# Dependence of the volume per atom of SnSiO4 (P2_1/c) on strain along [100] under uniaxial stress

This section determines, by PBEsol calculations in VASP 6.6.1, the strain along [100] under uniaxial stress for which the volume per atom of SnSiO4 (P2_1/c) is 9.895 Å³, within 0.007 Å³. Calculations can be carried out only at the following settings: -1, 0, +1 and +2 %.

The search begins at -1 %, where the result is 9.801 Å³. At this stage the result was too low. It is known that stretching a crystal usually gives it more volume. Accordingly, the search moved to 0 %, where the calculated value was 9.847 Å³. The straight line through the two most recent points crosses the target at about +1.0 %. A run at +1 %, the nearest available setting, gives 9.893 Å³. As this is within the tolerance of the target value, no further runs were made. The search required three runs.